### Screening crystals that contain sodium for a specified bulk modulus

Of 13 crystals that contain sodium, which reaches a bulk modulus of 158.10 GPa, within 5.00 GPa? Calculations with MACE-MPA-0 in MACE answer this, one candidate at a time. The volume per atom of each candidate, known from earlier calculations, is listed below.

```
candidate       structure  volume per atom (Å³)
NaSbO2               C2/c                  16.1
KNaSb2O6               R3                  15.0
NaBi3          Cu3Au type                  30.6
Na8TiSn3O12            C2                  12.3
NaLiIr2O6              R3                  10.7
Na2CrInO4            C2/m                  11.9
Cs4Na3LiSi2O8          P1                  18.6
BaNaCuO2             C2/c                  17.9
NaLiSc2Hf4O12          Pm                  11.9
K3NaTe2O6             P-3                  19.2
NaInO              P4/mmm                  16.7
Na4BiSb3Se8          R-3m                  26.7
RbNaO2               Pmmn                  18.4
```

The choice is guided by earlier results for crystals that contain sodium: a larger volume per atom usually comes with a lower bulk modulus.

Na8TiSn3O12 is calculated first and gives 80.98 GPa. The result lies below the target, so NaLiIr2O6 is tried next, as its volume per atom is smaller (10.7 Å³). It gives 155.11 GPa. NaLiIr2O6 gives 155.11 GPa, which meets the target. The search took two runs.